# Finding the pressure that gives Pb (fcc) a chosen volume per atom

Here we search for one setting. What pressure brings the volume per atom of Pb (fcc) to 29.76 Å³? We accept any result within 0.10 Å³. The runs use SIESTA with AM05. Keep in mind that we cannot pick any setting we like. Runs exist for 0, 1, 2 and 4 GPa and nothing else.

First try: 0 GPa. This gives 31.04 Å³.

Physics tells us that pressure lowers the volume per atom. The value is too high, so we step to 2 GPa. The result is 29.74 Å³.

That is within the tolerance, so the search ends.